The question addressed is which biaxial strain in the (001) plane gives RuSi (P2_13) a density of 8.18 g/cm³ to within 0.01 g/cm³. The answer comes from a series of PBE calculations in VASP. Runs are possible only at the following settings: -2.25, -1.5, -0.75 and 0 %.

The search begins at -0.75 %, where the calculation gives 8.13 g/cm³. The latest result is too low. The next setting is taken from the side indicated by the fact that stretching a crystal usually lowers its density, so the search proceeds to -1.5 %, where the value is 8.18 g/cm³. This result lies within the tolerance around the target of 8.18 g/cm³, so the search stops here after two runs.